### Selecting among films that contain fluorine by electron affinity

Which of the 14 films that contain fluorine has an electron affinity of 1.52 eV? A result within 0.10 eV is accepted, and the electron affinity is obtained for each candidate separately from PBE calculations in VASP. The crystal structures had been relaxed with PBEsol before these calculations were made.

The band gap of each candidate is known from earlier calculations and is listed in the table below.

| candidate | crystal structure | film | band gap (eV) |
|---|---|---|---|
| Mg3H2Cl2F2(100) | – | 7 Å, F at the surface | 4.711 |
| SnF2(001) | P4_12_12 | 10.3 Å | 2.910 |
| TiInF4(110) | P-43m | 7.2 Å | 0.173 |
| FeF2(001) | rutile | 5.6 Å | 0.167 |
| LiAlF4(110) | – | 9 Å, F at the surface | 6.689 |
| K2AgF3(110) | – | 11 Å, Ag at the surface | 2.014 |
| AgHF2(11-20) | R-3m | 5.6 Å | 2.036 |
| CaHF(110) | half-Heusler | 11.5 Å | 3.902 |
| CaF2(010) | Pnma | 5.3 Å | 6.866 |
| Li3Al3H2F10(110) | – | 9 Å, H at the surface | 5.714 |
| CaHgF4(010) | Cmmm | 11.1 Å | 1.897 |
| SrF2(311) | fluorite | 10.4 Å | 5.368 |
| KF(110) | – | 11 Å, K at the surface | 4.680 |
| LaOF(11-20) | R-3m | 4.0 Å | 3.665 |

Among films that contain fluorine, a larger band gap has mostly been found to go with a smaller electron affinity. The choice of candidates is guided accordingly. For Li3Al3H2F10(110), taken first, the electron affinity comes out as 1.88 eV. The value lies above the target. A candidate with a larger band gap is therefore needed, and LiAlF4(110), with 6.689 eV, is calculated, giving 2.95 eV. The outcome for LiAlF4(110) moves away from the target, so the band gap is seen to be an imperfect guide. The search is continued with the remaining candidates. Since the result exceeds the target, the next candidate should have a larger band gap. CaF2(010) is chosen (6.866 eV), and 1.57 eV is obtained. This crystal meets the target within the tolerance, and no further candidates are examined after three runs.